The aim is to find the pressure at which the mean nearest-neighbour distance of TaCuAg2Te4 (P-42m) equals 2.6222 Å, within a tolerance of 0.0030 Å. The calculations use rev-vdW-DF2 in CP2K. The set of settings at which calculations were possible is limited to 0, 1.5, 3 and 6 GPa.

The first calculation, at 0 GPa, gives 2.6601 Å.

The search has so far produced a value that is too high. As pressure usually brings the atoms closer together, the next run is made at 3 GPa, which returns 2.6225 Å.

With this result inside the tolerance, the search is complete after two runs.